The biaxial strain in the (10-10) plane at which Co3Ni4Cu (P3m1) reaches a target density

For Co3Ni4Cu (P3m1), we search for the biaxial strain in the (10-10) plane at which the density equals 9.07 g/cm³ within 0.02 g/cm³. All runs use EAM in LAMMPS. The set of possible settings consists of -3, -2, -1 and 0 % and nothing in between.

The first run, at 0 %, gives 8.85 g/cm³. We know that stretching a crystal usually lowers its density. With the current value too low, this points to -2 %, which yields 9.06 g/cm³. With this run the target 9.07 g/cm³ is met within the tolerance. The search is complete after two runs.